The question was which of 12 crystals that contain magnesium had a band gap of 2.062 eV, within 0.100 eV. The band gap was calculated for one candidate at a time with LDA in GPAW 26.7.0.

Values of formation energy from earlier calculations were available for all candidates and are given below.

| candidate | formation energy (eV/atom) |
|---|---|
| Mg3Te2Se (P3m1) | -0.952 |
| MgZnSe2 (P3m1) | -0.933 |
| MgCd2O3 (Cm) | -1.739 |
| MgCoO2 (Pmmm) | -1.894 |
| Mg2PBr (R3m) | -0.846 |
| MgCdGe2P4 (I-4) | -0.206 |
| MgZnO2 (Imma) | -2.329 |
| Mg4CdO5 (Immm) | -2.638 |
| MgHgSe2 (P-6m2) | -0.633 |
| CsMgAgSe2 (P-4m2) | -0.406 |
| Mg4Au3Rh (Im-3m) | -0.609 |
| MgSiO3 (R-3) | -3.096 |

In earlier results for crystals that contain magnesium, those with a higher formation energy tended to have a smaller band gap. Candidates were chosen with this in mind.

1. The search began with MgZnSe2, which gave 1.594 eV.
2. Since the value fell short of the target, the next candidate was MgCd2O3, with a lower formation energy of -1.739 eV/atom. Its result was 0.390 eV.
3. MgCd2O3 went against the expected trend, moving away from the target, which showed that more than the formation energy mattered. A candidate with a lower formation energy was needed because the result was too low. Mg4CdO5, with -2.638 eV/atom, gave 2.415 eV.
4. From the last two results, a straight line gave a formation energy of about -2.481 eV/atom for the target. MgZnO2, at -2.329 eV/atom, was the nearest remaining crystal and gave 1.998 eV.

With this result the crystal sought was found, and no further candidates were calculated.